### Pressure as a control on the density of Y2C (R-3m)

At which pressure would the density of Y2C (R-3m) come to 5.25 g/cm³, within 0.03 g/cm³? We answered this with PET-OMAD-S runs in UPET 0.3.1. The available runs covered 0, 1.5, 3, 4.5 and 6 GPa and no other settings.

We started at 0 GPa, which gave 4.72 g/cm³. 3 GPa came next and gave 5.00 g/cm³. It was chosen because the value had been too low and pressure raises the density. A linear estimate from the last two runs put the target near 5.7 GPa, so we ran at 6 GPa, the closest setting available. It gave 5.23 g/cm³. This met the target of 5.25 g/cm³ within the tolerance after three runs in total.